The aim is to locate the shear strain between [001] and [110] for which Li3Sb (Fm-3m) has a minimum direct gap of 3.072 eV, accurate to 0.020 eV, and ABINIT calculations at the G0W0@LDA level serve this purpose. Structural relaxation preceded the calculations and was performed with r2SCAN. Only the settings 0, +1.8, +3.6 and +5.4 % are accessible to the calculations, which restricts the comparison to these points.

The search begins at +5.4 %, where the result is 2.769 eV. A value that is too low at the very end of the range leaves only the settings on one side to be tried, and the search accordingly moved to +3.6 %, where the result was 2.942 eV. A linear estimate based on the two latest runs gives roughly +2.2 %, and the calculation at the closest available setting, +1.8 %, returns 3.085 eV. As this result falls within the tolerance around the target of 3.072 eV, the search stopped at this point.

The runs described above are collected in the following table in the order in which they were carried out.

| strain (%) | minimum direct gap (eV) |
|---|---|
| 5.4 | 2.769 |
| 3.6 | 2.942 |
| 1.8 | 3.085 |